Among 10 crystals of space group I4_1/amd, one is sought whose formation energy lies within 0.100 eV/atom of -2.163 eV/atom. Candidates are calculated one after the other, using PBE in CP2K.

The table lists the mean nearest-neighbour distance of each candidate, taken from earlier calculations.

| candidate | mean nearest-neighbour distance (Å) |
|---|---|
| BaLi4N2 | 2.1297 |
| YScN2 | 2.2944 |
| HfSiO4 | 1.7174 |
| LuAsO4 | 1.8203 |
| YAsO4 | 1.8275 |
| TcO2 | 1.9986 |
| HfO2 | 2.0571 |
| YPO4 | 1.6889 |
| LuTaO4 | 1.9105 |
| SrSi2 | 2.6180 |

Within crystals of space group I4_1/amd, the formation energy is mostly higher where the mean nearest-neighbour distance is larger. Earlier results show this trend. It guides which candidate comes next.

The first run is for HfSiO4. Its formation energy is -3.164 eV/atom.

Too low. TcO2 is chosen next for its larger mean nearest-neighbour distance of 1.9986 Å. The result is -1.162 eV/atom.

A straight line through the last two results puts the target at a mean nearest-neighbour distance of about 1.8580 Å. Of the candidates left, YAsO4 comes nearest, with 1.8275 Å. It gives -2.234 eV/atom.

The crystal meets the target. No further candidates are needed.